**Screening crystals of space group Pm-3m for a chosen shear modulus**

The task is to find which of 9 crystals of space group Pm-3m reaches a shear modulus of 58.1 GPa ±3.0 GPa. Candidates are run one by one with LDA in GPAW.

Earlier calculations give the volume per atom of each candidate:

| candidate | volume per atom (Å³) |
|---|---|
| SrB6 | 10.1 |
| Ca3SbN | 21.5 |
| Mg3ZnO4 | 9.1 |
| Mg3PbS4 | 19.4 |
| MgPb3Se4 | 26.0 |
| Y4P3S | 21.0 |
| HfNb3C4 | 11.0 |
| Ca3AsCl3 | 25.1 |
| TiIn3N4 | 11.6 |

Going by past results for crystals of space group Pm-3m, those with a larger volume per atom mostly show a lower shear modulus, and the candidate is chosen accordingly.

First candidate Ca3AsCl3, result 29.8 GPa. As the value fell short of the target, Ca3SbN, whose volume per atom is smaller at 21.5 Å³, was calculated next and gave 56.8 GPa. So this one matches 58.1 GPa, and the search ends here.